## Which biaxial strain in the (100) plane gives CaTiSiO5 (C2/c) the wanted mean nearest-neighbour distance

This search looks for the biaxial strain in the (100) plane that gives CaTiSiO5 (C2/c) a mean nearest-neighbour distance of 1.805 Å, within 0.003 Å. Each run is a calculation with SevenNet-0 in SevenNet. Runs were possible at a fixed set of values, namely 0, +1.5, +3 and +4.5 %.

We start at 0 %. The result is 1.787 Å. A known effect guides the next step: stretching a crystal usually moves its atoms apart. The value so far is too low. So the search moves to +3 %. That run gives 1.813 Å. A linear estimate from the last two runs puts the target near +2.1 %. We run at +1.5 %, the nearest setting. The result is 1.800 Å. No setting hits the target. The results for +1.5 % and +3 %, two neighbouring settings, bracket 1.805 Å. Both miss by more than the tolerance. The nearest is +1.5 %, which gives 1.800 Å. Drawing a straight line between the two results puts the target at roughly +2.1 %.

All of the calculations described so far appear below. They are listed in the order they were run.

```
strain (%)  mean nearest-neighbour distance (Å)
0                                         1.787
3                                         1.813
1.5                                       1.800
```